Sought is the crystal among 10 films with (110) faces that contain selenium with an ionisation energy of 6.212 eV, within 0.070 eV. The ionisation energy is calculated one candidate at a time with PBE in VASP. For each candidate, the band gap from previous calculations is shown in the table below.

```
candidate	crystal structure	film	band gap (eV)
Pb5Se3S2(110)	C2/m	4.1 Å	0.763
Si7Se2S12(110)	–	14 Å, Se at the surface	2.131
Sn4PbTe4Se(110)	I4mm	6.4 Å	0.568
GaCuSe2(110)	I-42d	6.0 Å	0.775
HgSe(110)	zinc blende	11.1 Å	0.310
SiSe2(110)	I-42d	8.0 Å	1.861
ZnSe(110)	zinc blende	4.1 Å	2.397
CdSe(110)	zinc blende	11.0 Å	1.202
Pb2SeS(110)	P4mm	15.3 Å	0.796
NaAgSe(110)	–	10 Å, Ag at the surface	0.548
```

In choosing among the candidates, use is made of the observation that, for films with (110) faces that contain selenium, a larger band gap mostly goes with a higher ionisation energy.

First, CdSe(110) is calculated. Its ionisation energy is 5.685 eV. This is too low, so a crystal with a larger band gap is taken next: Si7Se2S12(110), with 2.131 eV. It gives 6.337 eV. A straight line through the last two results puts the target at a band gap of about 1.953 eV. SiSe2(110) comes nearest among those left (1.861 eV) and gives 6.164 eV. The crystal sought is thus identified after three runs.